Using PET-OMat-S in UPET, we calculate the bulk modulus of 12 crystals that contain hafnium one by one until we find a value within 4 GPa of 206 GPa. For each candidate we already have the formation energy from previous calculations, as listed here:

```
candidate	structure	formation energy (eV/atom)
HfTaAlC	P-3m1	-0.63
Hf3Co3Si2Ge	P-6	-0.74
Zr2Hf2C3N	R-3m	-1.22
ZrHfCN	P4/mmm	-1.43
HfTiC2	P6_3mc	-0.40
Hf2NiPtSn2	R3m	-0.79
HfWSi	P3m1	0.04
Hf3CN2	Immm	-1.59
Hf3Ti5N4	Amm2	-1.32
ZrHf4NbN6	P3m1	-1.68
Hf6C5	C2/m	-0.98
HfTi2W3N6	P3m1	-0.87
```

Earlier results for crystals that contain hafnium show that those with a higher formation energy mostly have a lower bulk modulus. We use this to guide the choice of the next candidate. The calculation for HfTaAlC, our first candidate, returns 155 GPa. That is below the target, so the next candidate should have a lower formation energy: Zr2Hf2C3N, whose formation energy is -1.22 eV/atom. It gives 230 GPa. According to a straight line through the two most recent results, the target corresponds to a formation energy of about -1.03 eV/atom. The candidate closest to this value is Hf6C5, with -0.98 eV/atom, and it produces 204 GPa. That meets the requirement, and this crystal is the one the search was after. The search took three runs.